For SiGe8SnC2 (Cm), we vary the biaxial strain in the (010) plane until the mean nearest-neighbour distance matches 2.1927 Å to within 0.0020 Å, calculated with PBEsol in GPAW. No setting other than -1.6, -0.8, 0, +0.8 and +1.6 % can be sampled.

We start at 0 % and obtain 2.2081 Å. -0.8 % is chosen next because the value is too high and stretching a crystal usually moves its atoms apart. This run gives 2.2000 Å. The last two results, joined by a straight line, meet the target at roughly -1.52 %. At -1.6 %, the nearest setting, the calculation yields 2.1920 Å. With 2.1920 Å at -1.6 %, the target is reached. In total, three runs were needed.